The question is which biaxial strain in the (001) plane brings the density of GaAlN2 (P-4m2) to 4.75 g/cm³, within 0.01 g/cm³. Calculations with PBE+D3 in VASP answer it. The available settings are -1, -0.5, 0, +0.5 and +1 %. No others can be run.

Run one is at 0 %. It gives 4.70 g/cm³. The value so far is too low. It is known that stretching a crystal usually lowers its density. This points to −0.5 %. The run there gave 4.72 g/cm³.

A straight line through the last two runs reaches the target near −1.25 %. The nearest available setting is −1 %. It gives 4.75 g/cm³. This is within the tolerance. The search ends.

For reference, each run from the steps above is listed here in sequence.

```
strain (%)  density (g/cm³)
0                      4.70
−0.5                   4.72
−1                     4.75
```